Which of 12 crystals of space group Amm2 that contain nitrogen has a mean nearest-neighbour distance of 1.70 Å, within 0.02 Å, is examined here with PBEsol in GPAW, the mean nearest-neighbour distance being calculated for one candidate at a time. The following table gives the mean atomic mass of every candidate, which is known in advance.

```
candidate	mean atomic mass (u)
YScAlN3	34
CrW2CN2	77
Sc2ZrHf5N2	110
TaW2N3	98
TiPN3	24
MoPN3	34
ZrHf3N2	109
Ti4Cr4CN7	32
Ti4V4CN7	32
Ta2Nb3C2N3	71
Hf3Ti2NbN6	67
Hf3TiN2	102
```

For crystals of space group Amm2 that contain nitrogen, it is known from earlier results that the mean nearest-neighbour distance is mostly larger where the mean atomic mass is higher. This relation served as a guide in the search.

1. A value of 2.22 Å is found for the first candidate, Ta2Nb3C2N3.
2. This result is too high, so a crystal with a lower mean atomic mass is taken next: TiPN3, with a mean atomic mass of 24 u. It gives 1.70 Å.

This crystal is therefore the one that was sought, and the search was concluded after two runs.